Among 11 crystals that contain barium, we look for one with an elastic constant C13 of 21.93 GPa within 2.00 GPa, calculating the elastic constant C13 with SevenNet-0 in SevenNet for one candidate at a time.

The following table shows the formation energy of each candidate, taken from earlier calculations.

```
candidate    structure  formation energy (eV/atom)
Ba2NbSnO6       P4/mmm                       -2.52
Ba3Zr2HfO9      P4/mmm                       -3.32
Ba2TiNbS6        P-3m1                       -1.58
Ba2TiRuO6       P4/mmm                       -2.46
BaTaSbO6          P312                       -2.48
BaHfSO2         P4/mmm                       -2.76
Ba3Cu3SiGe2        R32                       -0.37
BaAlGaH2O3       P-62c                       -1.70
Ba2TeO            R-3m                       -2.03
Ba2NbInO6       P4/mmm                       -2.54
BaSrPb2O6       P4/mmm                       -1.69
```

Earlier results for crystals that contain barium show that those with a higher formation energy mostly have a lower elastic constant C13. This guides the choice of candidates.

We begin with Ba2TeO, which gives 38.32 GPa.

Since the result is too high, the next candidate has a higher formation energy. We choose Ba2TiNbS6 (-1.58 eV/atom) and obtain 21.80 GPa.

This crystal is the one the search looks for, so it ends here.